**Finding the strain along [100] under uniaxial stress that gives MgZnCdO3 (Imm2) a chosen uniaxial stress**

The aim is to find the strain along [100] under uniaxial stress at which MgZnCdO3 (Imm2) has a uniaxial stress of 1.20 GPa, to within 0.30 GPa. Each trial setting is calculated with PBE using ABINIT. Runs are available at -3, -1.5, +1.5 and +3 % and at no other settings.

The first run, at −3 %, gives −3.17 GPa. The value obtained so far is too low. Since more stretching needs more tensile stress, the next run uses +1.5 %, which gives 1.38 GPa. The result is close enough to the target of 1.20 GPa, and no further runs are needed. By interpolation, the setting for exactly 1.20 GPa lies at about +1.32 %.